Among 11 crystals of space group Im-3, one with a lattice parameter a of 7.806 Å (tolerance 0.020 Å) is sought. Each candidate is calculated separately, PBE+U in VASP 6.6.1.

The mean atomic mass is already known for every candidate:

| candidate | mean atomic mass (u) |
|---|---|
| GdCo4P12 | 44.98 |
| GdMn4Cu3O12 | 37.98 |
| PrFe4Co3O12 | 36.65 |
| BaMn3Co4O12 | 36.49 |
| Mn3ZnNi4O12 | 32.85 |
| SrMn3Ni4O12 | 33.96 |
| BaMn7O12 | 35.69 |
| CaMn3Ni4O12 | 31.58 |
| HoMn4Cr3O12 | 36.63 |
| GdRe4P12 | 74.93 |
| SrCr4Ni3O12 | 33.18 |

Among crystals of space group Im-3, a higher mean atomic mass has mostly gone with a larger lattice parameter a in earlier results. The search uses this to pick candidates.

SrMn3Ni4O12 is calculated first and gives 7.413 Å. Too low, so a crystal with a higher mean atomic mass is next: GdCo4P12 (mean atomic mass 44.98 u). It gives 7.802 Å. That is within the tolerance around the target of 7.806 Å, so this crystal is the answer. The search took two runs.